Picking a crystal by density among crystals of the CsCl type

I wanted one of 14 crystals of the CsCl type with a density of 8.05 g/cm³, within 0.40 g/cm³. The candidates were calculated one by one with TPSS in VASP 6.6.1. The table lists the mean atomic mass of each candidate, which was known beforehand:

\begin{tabular}{lr}
\hline
candidate & mean atomic mass (u) \\
\hline
TiPt & 121.47 \\
IrRu & 146.64 \\
NaI & 74.95 \\
CdAg & 110.14 \\
ScRu & 73.01 \\
PdSn & 112.56 \\
MgAg & 66.09 \\
TiFe & 51.86 \\
FeCo & 57.39 \\
MnCo & 56.94 \\
AuPt & 196.03 \\
AlRh & 64.95 \\
AlPt & 111.03 \\
TiNi & 53.28 \\
\hline
\end{tabular}

What helps here is that, in earlier results for crystals of the CsCl type, a higher mean atomic mass has mostly come with a higher density. So the mean atomic mass can guide which one to check.

Starting with TiFe, the calculated density is 6.85 g/cm³.

Too low means going to a higher mean atomic mass. For AlRh (mean atomic mass 64.95 u) the result is 8.09 g/cm³.

It's within the tolerance, so this is the one. Total: two runs.